The task: find, among 12 crystals of three elements, a crystal whose band gap is 3.01 eV within 0.10 eV. We run PW91 in ABINIT, one candidate at a time. Before these calculations, the structures had been relaxed with PBEsol.

We already have the mean atomic mass of each candidate, shown below.

| candidate | mean atomic mass (u) |
|---|---|
| Al3GaO6 (R3) | 24.7 |
| ZrHfS4 (Pmmn) | 66.3 |
| SiGeO4 (Cmmm) | 27.5 |
| TiCuO2 (R-3m) | 35.9 |
| Zr2HfN3 (P-3m1) | 67.2 |
| GaAlN2 (P4/mmm) | 31.2 |
| LiNbO3 (R3c) | 29.6 |
| HfSiGe (F222) | 93.1 |
| Zr2PbO3 (P-6m2) | 72.9 |
| TiWO5 (Pmc2_1) | 44.5 |
| YScN2 (P3m1) | 40.5 |
| GaInO3 (P6_3/mmc) | 46.5 |

The choice follows a trend seen for crystals of three elements. Earlier results show that a higher mean atomic mass mostly comes with a smaller band gap. The first candidate is TiWO5, and its band gap comes out as 2.36 eV. Too low. We move to a lower mean atomic mass and take TiCuO2, with 35.9 u, which gives 0.00 eV. Against the rule of thumb, TiCuO2 landed further from the target. The mean atomic mass clearly is not the whole story, so we keep going. Since that is too low, we choose SiGeO4, with a lower mean atomic mass of 27.5 u, and obtain 3.06 eV. That is close enough to 3.01 eV. This crystal is the answer, and the search took three runs.